At which biaxial strain in the (001) plane does the mean nearest-neighbour distance of ThSn3 (Cu3Au type) reach 3.28 Å, within 0.01 Å? This is determined by calculations with r2SCAN in the unnamed code. No settings other than -3, -2, -1 and 0 % were considered in the calculations.

The first run, at 0 %, gives 3.35 Å. The next run used -2 %, which gave 3.29 Å. This setting was chosen on the side indicated by physics, since stretching a crystal usually moves its atoms apart and the preceding value was too high. The target 3.28 Å is thereby reached within the tolerance, and no further runs were made.